### Locating a prescribed surface energy within films with (010) faces that contain selenium

Target: a surface energy of 0.22 J/m², within 0.02 J/m². Candidates: 13 films with (010) faces that contain selenium. Method: PET-MAD-S 1.6 in UPET 0.3.1, one candidate per run. Known values of the mean nearest-neighbour distance, from previous calculations, for all candidates:

\begin{tabular}{lrrr}
\hline
candidate & crystal structure & film & mean nearest-neighbour distance (Å) \\
\hline
Pb4Te2SeS(010) & C2/m & 4.4 Å & 2.84 \\
Zn4CdTeSe4(010) & Imm2 & 8.2 Å & 2.46 \\
Cd2Pb3Se5(010) & C2/m & 9.0 Å & 2.83 \\
Sn2Sb2Te4Se(010) & Cm & 12.2 Å & 2.84 \\
SrAgBiSe3(010) & P2\_1/m & 8.4 Å & 2.73 \\
TaNbSe3(010) & P2\_1/m & 5.2 Å & 2.53 \\
Pb3SeS2(010) & Immm & 12.0 Å & 2.75 \\
MgCd3Se2S2(010) & Cm & 4.2 Å & 2.46 \\
Sc2GeTe3Se(010) & Imm2 & 8.7 Å & 2.70 \\
CuSe2(010) & Pnnm & 12.5 Å & 2.41 \\
Pb5Se2S3(010) & Immm & 12.2 Å & 2.76 \\
InSe(010) & Pnnm & 5.6 Å & 2.75 \\
Ge2SnTe2Se(010) & P3m1 & 4.2 Å & 2.72 \\
\hline
\end{tabular}

The choice of the next candidate follows a trend from earlier results for films with (010) faces that contain selenium: where the mean nearest-neighbour distance is larger, the surface energy is mostly lower.

The calculation for TaNbSe3(010) comes first and yields 0.82 J/m².

The result exceeds the target. Next comes Pb4Te2SeS(010), whose mean nearest-neighbour distance is larger at 2.84 Å. Result: 0.21 J/m².

The search ends with this crystal.